Which of 12 crystals that contain scandium has a band gap of 1.64 eV, within 0.20 eV? The band gap is calculated for one candidate at a time, with optB88-vdW in SIESTA 5.4.2.

Earlier calculations report the volume per atom for all candidates. The values are collected in the following table.

```
candidate,volume per atom (Å³)
LiScO2 (P4_12_12),13.18
LuScI2O2 (P4mm),22.10
Ba2Sc4ZrHfO12 (Pm),12.85
LaScO3 (R-3c),13.43
ScBiTeSe2 (R3m),28.52
RbScS2 (R-3m),24.32
Sc4Ge2Te5Se3 (R3m),29.68
ScAl2InN4 (Cmmm),10.75
RbScO2 (P6_3/mmc),16.66
Sc2O3 (P-3m1),11.16
Sc2Ge2S5 (P-3m1),21.20
ScSiO (R-3m),14.87
```

Among crystals that contain scandium, a larger volume per atom mostly goes with a smaller band gap. This follows from earlier results and guides the search.

We start with ScBiTeSe2, which gives 0.91 eV.

Too low. A crystal with a smaller volume per atom is next. RbScS2 has 24.32 Å³ and gives 1.70 eV.

This crystal is the one we looked for. The search ends here.